The question is which of 13 crystals of three elements reaches a minimum direct gap of 1.37 eV, within 0.20 eV. Candidates are calculated one after another using PBE in GPAW 26.7.0. The crystal structures had been relaxed with r2SCAN before these calculations.

The mean atomic mass is already known for every candidate and is listed below.

```
candidate         mean atomic mass (u)
TaVO5 (Pm)                          45
NaSbO3 (R-3)                        39
Ca4CCl4 (I4/mmm)                    35
Cd5Te3Se2 (Cm)                     110
HfSnO4 (C2/m)                       60
GaAl3As4 (Cm)                       56
Si3GeO8 (Fmm2)                      24
Bi5Sb3S12 (Pm)                      90
Ge2TeS (Cm)                         76
Ge2TeS (R-3m)                       76
TiPbS3 (P4mm)                       70
KBrO3 (R3m)                         33
Al2SiO5 (C2/c)                      20
```

Earlier results for crystals of three elements show that those with a higher mean atomic mass mostly have a smaller minimum direct gap. This guides the choice. The first candidate is GaAl3As4. Its minimum direct gap comes out as 1.11 eV. Since the value is too low, TaVO5 is tried next for its lower mean atomic mass of 45 u. It gives 1.44 eV. This is the crystal sought, and the search ends.